The question is which biaxial strain in the (001) plane brings the volume per atom of Si3Ge3N8 (Pm) to 11.235 Å³, within 0.040 Å³. Each run uses PBE in VASP. Runs can be made at -2.4, -1.2, 0, +1.2 and +2.4 % and at no other settings.

The search starts at +2.4 % and gets 11.965 Å³. It is known that stretching a crystal usually gives it more volume. With the current value too high, the next setting is 0 %, giving 11.614 Å³. The last two runs, joined by a straight line, point to about −2.6 %. −2.4 % is the closest available and gives 11.257 Å³. That meets the target of 11.235 Å³ within tolerance. The search stops here, after three runs.